We look among 9 crystals that contain gallium for one whose band gap is 1.29 eV, to within 0.10 eV. Each candidate is calculated separately with r2SCAN in the unnamed plane-wave code. Earlier calculations give the volume per atom for each candidate, as follows.

```
candidate         volume per atom (Å³)
GaN (P6_3mc)                      11.4
GaGe2 (P6/mmm)                    21.7
Ga3As (P6_3/mmc)                  18.6
Ga2O3 (P-3m1)                     10.6
GaIn3P4 (P-43m)                   24.3
GaAs (rock salt)                  18.9
Ga4As3P (I-42m)                   22.1
Al3GaO6 (R3)                       8.8
Ga3InAs4 (I-42m)                  24.1
```

Earlier results on crystals that contain gallium link the two properties. Where the volume per atom is larger, the band gap is mostly smaller, and this guides which candidate to try. The first crystal calculated is Al3GaO6. Result: 5.79 eV. Too high, so we go to a larger volume per atom: Ga4As3P (22.1 Å³), which gives 1.29 eV. Ga4As3P: 1.29 eV, on target. In total, two runs.